To identify which of 17 crystals that contain bismuth has a shear modulus of 12.02 GPa, within 2.00 GPa, candidates are calculated singly with SevenNet-0 in SevenNet. For each candidate, the volume per atom from previous calculations is given in the table below.

```
candidate            volume per atom (Å³)
NaTi4BiO8 (R3m)                    12.354
Sr2Pd4BiAsP2 (Amm2)                21.080
ScAlBi2O6 (P-6m2)                  14.055
SrYbMg4Bi4 (C2/m)                  31.821
Al2BBiO6 (C2)                      12.211
HfPtBi (I4mm)                      23.101
BaYbMg4Bi4 (C2/m)                  33.004
Ca8Bi3SbO2 (Amm2)                  26.869
BaLiBi (P-62m)                     35.387
Sc2InBiN4 (P4/mmm)                 13.267
Ba2NbBiO6 (P4/mmm)                 16.346
La2PdPtBi2 (R3m)                   28.276
SrLa3Bi2 (Immm)                    35.609
AlBi3O6 (R3)                       14.445
Nb3Bi (Pm-3n)                      19.658
TaVBi2O8 (I-4m2)                   15.509
In2Ag3BiO6 (C2/m)                  16.434
```

As a guide, earlier data on crystals that contain bismuth show that the shear modulus is mostly lower for those whose volume per atom is larger. The search starts with La2PdPtBi2, which gives 23.44 GPa. This is above the target, so the next candidate has a larger volume per atom: BaYbMg4Bi4, with a volume per atom of 33.004 Å³. It gives 11.01 GPa. The result agrees with the target of 12.02 GPa within the tolerance. The search ends with this crystal.